We want the pressure at which Ni3Sn4 (C2/m) has a lattice parameter a of 11.58 Å, give or take 0.02 Å. To find it we run LDA calculations with CP2K 2026.2. We're limited here, because the only settings available for a run are 0, 5, 10, 15 and 20 GPa.

Beginning at 0 GPa, the result is 11.97 Å. The value so far is too high, and since pressure usually shortens the lattice parameters, the next setting to try is 10 GPa, which gives 11.69 Å.

The linear estimate from the last two runs is about 13.9 GPa. We take 15 GPa, as close as we can get, which gives 11.58 Å. This lands close enough to 11.58 Å, so we are done after three runs.